Matching a desired minimum direct gap within crystals of space group P6_3/mmc

Among 11 crystals of space group P6_3/mmc, we seek one with a minimum direct gap of 4.949 eV to within 0.080 eV, calculating the minimum direct gap with AM05 in SIESTA 5.4.2 for one candidate at a time. Previously computed values of the volume per atom are collected for all candidates in the following table.

| candidate | volume per atom (Å³) |
|---|---|
| ScN | 13.24 |
| ScAuO2 | 13.62 |
| CuScO2 | 12.65 |
| C | 5.72 |
| ScAgO2 | 13.67 |
| WN2 | 9.45 |
| MoN2 | 9.34 |
| GaCuO2 | 11.06 |
| LaN | 21.30 |
| InCuO2 | 13.92 |
| AlCuO2 | 10.00 |

Earlier results for crystals of space group P6_3/mmc indicate that those with a larger volume per atom mostly have a smaller minimum direct gap, and this trend guides the choice of candidates.

We begin with WN2, for which the minimum direct gap is 1.792 eV. With the value too low, a smaller volume per atom is sought, and C (5.72 Å³) is selected. It returns 4.942 eV. This crystal thus satisfies the target, and the search ends after two runs in total.